11 films with (0001) faces are candidates. Target work function: 4.15 eV, within 0.04 eV. Each is calculated in turn with PBEsol in VASP. Mean nearest-neighbour distance for each candidate, from earlier calculations:

```
candidate     crystal structure                     film  mean nearest-neighbour distance (Å)
Al3Ni2(0001)               R-3m                    9.9 Å                                2.476
AlAg2(0001)                   –   7 Å, Ag at the surface                                2.801
NbSi2(0001)              P6_222                    6.6 Å                                2.580
Mn3Sn(0001)            P6_3/mmc                    6.4 Å                                2.531
Co3Mo(0001)            P6_3/mmc                    6.0 Å                                2.441
Pb(0001)                    hcp                   17.9 Å                                3.417
Ru3Re(0001)            P6_3/mmc                    8.6 Å                                2.549
TiNi3(0001)            P6_3/mmc                   14.4 Å                                2.454
Zr3Hf(0001)            P6_3/mmc                    5.1 Å                                2.906
GaP(0001)                  R-3m                   12.7 Å                                2.319
Co3Rh2(0001)                  –  10 Å, Rh at the surface                                2.441
```

The choice is guided by earlier results for films with (0001) faces: where the mean nearest-neighbour distance is larger, the work function is mostly smaller.

First candidate: Pb(0001), work function 3.84 eV. The result is too low, so Zr3Hf(0001) follows, its mean nearest-neighbour distance smaller at 2.906 Å. Result 4.16 eV. This crystal meets the target of 4.15 eV within tolerance. Search ends.